Finding the strain along [010] under uniaxial stress at which SnSeS (C2/m) attains a target uniaxial stress

The question here is at which strain along [010] under uniaxial stress the uniaxial stress of SnSeS (C2/m) reaches 1.827 GPa, within 0.200 GPa. I answered it with PBE+D3(BJ) calculations in GPAW 26.7.0. I could run the calculations only at the following settings: -2, -1, +1 and +2 %.

My first calculation was made at -2 % and gave -2.177 GPa. The last result was too low, and because more stretching needs more tensile stress, the following run used -1 %. It returned -1.047 GPa. From a straight line through the previous two runs, I estimated about +1.5 %. The nearest setting available was +2 %, where the value came out as 1.858 GPa. This is within the tolerance, so the search ended there after three runs.